So, for In5As2P3 (R3m): which pressure brings its mean nearest-neighbour distance to 2.5055 Å, to within 0.0030 Å? We'll work it out with PET-MAD-S 1.6, using UPET. The runs are limited to 0, 1.5, 3 and 6 GPa, with nothing in between.

First try: 0 GPa, which gives 2.5720 Å. The value so far is too high, and we know that pressure usually brings the atoms closer together. That points us to 3 GPa, which gives 2.5349 Å.

A linear estimate based on the last two runs says about 5.4 GPa. The nearest setting we have is 6 GPa, giving 2.5041 Å. That's within the tolerance of the target, so we can stop here.